Task: find which of 11 films that contain titanium has a density of states near the Fermi level of 0.78 states/eV per atom, within 0.04 states/eV per atom. Density of states near the Fermi level is calculated one candidate at a time with RPBE in SIESTA. For each candidate, the mean nearest-neighbour distance is available from earlier calculations. The values are as follows.

| candidate | crystal structure | film | mean nearest-neighbour distance (Å) |
|---|---|---|---|
| Ti3Ta(10-10) | – | 10 Å, Ta at the surface | 2.7818 |
| Ti7C2N5(001) | C2/m | 13.2 Å | 2.0563 |
| Ti2O3(0001) | R-3c | 4.6 Å | 1.8948 |
| ZrTiC2(001) | – | 9 Å, Ti at the surface | 2.1934 |
| Ti2N(001) | rutile | 6.1 Å | 1.9977 |
| TiMo2N3(101) | – | 8 Å, Ti at the surface | 1.9704 |
| TiNbRe2(010) | – | 9 Å, Nb at the surface | 2.6579 |
| TiNiSi2(001) | Pmmn | 14.5 Å | 2.4012 |
| TiRe(010) | – | 9 Å, Ti at the surface | 2.6501 |
| Ti3Al(10-10) | – | 10 Å, Al at the surface | 2.8218 |
| TiAlRe2(010) | – | 9 Å, Al at the surface | 2.6369 |

The choice is guided by earlier results for films that contain titanium: where the mean nearest-neighbour distance is larger, the density of states near the Fermi level is mostly higher as well. Starting with Ti2O3(0001), the calculated density of states near the Fermi level is 0.69 states/eV per atom. TiMo2N3(101) follows, chosen for its larger mean nearest-neighbour distance of 1.9704 Å. Result: 0.56 states/eV per atom. The result for TiMo2N3(101) moved away from the target, against the rule of thumb. Mean nearest-neighbour distance is not the only factor. To raise the value, Ti7C2N5(001) (mean nearest-neighbour distance 2.0563 Å, so larger) is tried: 0.35 states/eV per atom. The rule of thumb fails for Ti7C2N5(001): its result is further from the target. Factors besides mean nearest-neighbour distance play a part. To raise the value, TiNiSi2(001) (mean nearest-neighbour distance 2.4012 Å, so larger) is tried: 0.62 states/eV per atom. From a straight line through the last two points, the target lies at a mean nearest-neighbour distance of roughly 2.6056 Å. TiAlRe2(010), with 2.6369 Å, comes closest and gives 0.79 states/eV per atom. This is close enough to 0.78 states/eV per atom. The crystal sought has been found after five runs.